### Matching a target volume per atom within a set of crystals of space group Pm

The task is to find, among 12 crystals of space group Pm, a crystal with a volume per atom of 11.51 Å³ within 0.70 Å³. We calculate one candidate after another with AM05, using SIESTA. Before the search, we collect the known mean atomic mass of every candidate in a table.

```json
[
  {"candidate": "In4Sb2AsP", "mean atomic mass (u)": 101.09},
  {"candidate": "CoNi3SiGe3", "mean atomic mass (u)": 60.12},
  {"candidate": "Zr3NiSi4", "mean atomic mass (u)": 55.59},
  {"candidate": "SiGe5Sn2", "mean atomic mass (u)": 78.58},
  {"candidate": "Pd3RuSi2Ge2", "mean atomic mass (u)": 77.72},
  {"candidate": "Al2In2CdHgO8", "mean atomic mass (u)": 51.76},
  {"candidate": "CoPd3SiGe3", "mean atomic mass (u)": 78.02},
  {"candidate": "CoPt3SiGe3", "mean atomic mass (u)": 111.27},
  {"candidate": "Cd4Te3Se", "mean atomic mass (u)": 113.93},
  {"candidate": "Mg4Te2SeS", "mean atomic mass (u)": 57.93},
  {"candidate": "HfSiGe3SnN8", "mean atomic mass (u)": 46.80},
  {"candidate": "MgZn3O4", "mean atomic mass (u)": 35.56}
]
```

To choose the next candidate, I rely on earlier results for crystals of space group Pm: those with a higher mean atomic mass mostly have a larger volume per atom.

Our first calculation treats CoPt3SiGe3 and gives a volume per atom of 15.01 Å³.

To bring the result down, we look for a crystal with a lower mean atomic mass. In4Sb2AsP, at 101.09 u, gives 31.31 Å³.

The result for In4Sb2AsP moves away from the target, against the rule of thumb, so the mean atomic mass is not all that counts. We continue the search. Since the last value is too high, the next candidate is MgZn3O4, with a lower mean atomic mass of 35.56 u. We obtain 11.99 Å³.

The result falls within the tolerance, so this is the crystal the search is after.